Exercise: the strain along [001] under uniaxial stress that gives W5Te8 (C2/m) a chosen transverse strain

The transverse strain of W5Te8 (C2/m) is to reach −0.16 %, within 0.04 %, by a suitable choice of strain along [001] under uniaxial stress. Calculations with PBEsol in VASP 6.6.1 find it. The search is restricted to -1.5, -0.75, +0.75 and +1.5 %, since no other settings can be run.

Run 1, at +1.5 %, gives −0.35 %. With the value too low and given that a crystal that is stretched in one direction usually shrinks across it, the search moves to −0.75 %. Result: 0.19 %.

By a straight line through the last two runs, the target lies at about +0.71 %. Running +0.75 %, the closest available, yields −0.18 %. This matches −0.16 % within the tolerance, which ends the search.